**Search over biaxial strain in the (0001) plane for a target minimum direct gap of Mo2Te3Se (P3m1)**

A search was made for the biaxial strain in the (0001) plane that brought the minimum direct gap of Mo2Te3Se (P3m1) to 0.902 eV, within 0.009 eV, using calculations with LDA in GPAW 26.7.0. Structural relaxation had been carried out separately, with rev-vdW-DF2, prior to these calculations. The calculations were restricted to -0.75, 0, +0.75 and +1.5 %, and no other settings were available.

The first run, at +0.75 %, gave 0.776 eV. This was lower than the target. A single result did not show in which direction to move, so the calculation was repeated at +1.5 %, which gave 0.719 eV.

A straight line through the last two results reached the target at about -0.91 %. The nearest available setting was -0.75 %, which gave 0.902 eV. As this was within the tolerance, the search stopped at that point.